At which biaxial strain in the (0001) plane does Al2AsP (R3m) have a density of 3.00 g/cm³, within 0.01 g/cm³? To find out, we run SevenNet-l3i5 calculations in SevenNet at several settings. Here the available settings are -1, -0.5, 0, +0.5 and +1 %, and results exist for no others.

Starting at 0 %, the result is 3.02 g/cm³. We know that stretching a crystal usually lowers its density. With the value so far too high, this tells us to continue with +0.5 %, and that run yields 3.00 g/cm³. That is close enough to the target, and the search is complete after two runs.